# Screening crystals of space group R3m that contain oxygen for a given band gap

We searched 13 crystals of space group R3m that contain oxygen for one with a band gap of 1.577 eV, to within 0.090 eV. Candidates were calculated one after the other with PBEsol in the unnamed code. From earlier calculations, the formation energy of each candidate is known. We list these values here.

| candidate | formation energy (eV/atom) |
|---|---|
| AlSbO3 | -2.1335 |
| Mg3CdSiSnO8 | -2.2515 |
| GaCuO2 | -1.0866 |
| BaTi2PbO6 | -2.8016 |
| MgZn3SiSnO8 | -1.9171 |
| MgZn3O4 | -1.7552 |
| SrCaPt3O8 | -1.4251 |
| AlCuO2 | -1.6597 |
| Ga2CO | -0.4727 |
| GaInCuO4 | -1.3760 |
| NaCoTeO | -0.5827 |
| InCuO2 | -0.8964 |
| Zn3AlInO6 | -1.8648 |

Earlier results for crystals of space group R3m that contain oxygen show that those with a higher formation energy mostly have a smaller band gap. We use this to guide the choice of candidates.

The search begins with SrCaPt3O8. Its band gap is 0.789 eV. The result falls short of the target, which points to a crystal with a lower formation energy. For MgZn3SiSnO8, with -1.9171 eV/atom, the value is 1.569 eV. This crystal is the one we were looking for, and the search ends here.